The question is which share of Te replaced by S gives ZnHg2Te3 (Imm2) a transverse speed of sound of 1.56 km/s, within 0.01 km/s. Runs at several settings with PBE in the unnamed plane-wave code answer it. For reference, the available settings are 0, 33.3, 66.7 and 100 %, and no others.

We begin at 100 %, which gives 1.78 km/s.

A value above the target at the outermost setting leaves settings on one side only. The next, 66.7 %, yields 1.65 km/s.

A straight line through the last two runs reaches the target at about 44 %. The nearest available setting is 33.3 %, which gives 1.56 km/s.

With this, the target of 1.56 km/s is reached within the tolerance, and no further runs are needed.